Search for the biaxial strain in the (100) plane at which WMoS4 (C2/m) reaches a given minimum direct gap

The search looks for the biaxial strain in the (100) plane that brings the minimum direct gap of WMoS4 (C2/m) to 1.574 eV within 0.004 eV, using PBE+D3(BJ) calculations in VASP. Runs are possible only at -1, -0.5, 0, +0.5 and +1 %.

Starting at 0 %, the result is 1.555 eV.

The result lies below the target, and a single run gives no direction. The run at +0.5 % gives 1.576 eV. The result lies within the tolerance of the target, and the search stops after two runs.